What strain along [1-100] under uniaxial stress gives NbN (NiAs type) a volume per atom of 10.37 Å³, within 0.01 Å³? HSE06 calculations in the unnamed code provide the answer. The choice is limited to -1.5, -0.75, 0, +0.75 and +1.5 %, since runs are possible only there.

The search starts at 0 %, which gives 10.45 Å³.

So far the result is too high, and stretching a crystal usually gives it more volume. The search therefore continues with -0.75 %, giving 10.41 Å³.

Through the last two results, a straight line meets the target at about -1.50 %, so the next run is at -1.5 %. It gives 10.37 Å³.

This meets the target of 10.37 Å³ within the tolerance after three runs.